Searching crystals of space group R3m for a target volume per atom

Target: a volume per atom of 28.1 Å³, within 0.6 Å³, among 13 crystals of space group R3m. Candidates are computed one by one using LDA in CP2K.

The known mean atomic mass of each candidate:

| candidate | mean atomic mass (u) |
|---|---|
| Al2Ga3As3N2 | 51.59 |
| ScFeSb2O6 | 44.03 |
| Ga2In3As5 | 85.85 |
| InB3As2N2 | 40.64 |
| Zn3CdSe3S | 72.19 |
| BN | 12.41 |
| GeSb2Te3Se | 111.13 |
| Al6InSb5P2 | 67.68 |
| Al4AsP3 | 34.47 |
| ZnSnN2 | 53.03 |
| SnSb2P2I2 | 96.85 |
| Si6SnC | 37.40 |
| SiPbSb2 | 119.70 |

Earlier results show that, for crystals of space group R3m, the volume per atom is mostly larger when the mean atomic mass is higher. This guides which candidate comes next.

1. We start with Al6InSb5P2, which gives 26.5 Å³.
2. Since the value is too low, we pick Zn3CdSe3S with its higher mean atomic mass (72.19 u) and obtain 22.3 Å³.
3. The result for Zn3CdSe3S moved away from the target, against the rule of thumb, so the mean atomic mass is not all that counts. The search continues. Since the value is too low, we pick SnSb2P2I2 with its higher mean atomic mass (96.85 u) and obtain 26.6 Å³.
4. From a straight line through the last two points, the mean atomic mass should be near 105.45 u. We choose GeSb2Te3Se, with 111.13 u, and obtain 28.2 Å³.

This lies close enough to the target of 28.1 Å³, which makes this crystal the answer.